At what share of Hf replaced by Zr does the volume per atom of HfO2 (P4_2/nmc) reach 10.99 Å³, within 0.01 Å³? We answer this with PBEsol calculations in Quantum ESPRESSO. Calculations can only be run at the following settings: 0, 25, 50, 75 and 100 %.

Starting at 100 %, we obtain 11.09 Å³.

Starting from an extreme setting gave a value above the target. That leaves only the settings on one side, and 50 % comes next, at 10.99 Å³. Close enough to 10.99 Å³, so the search is complete.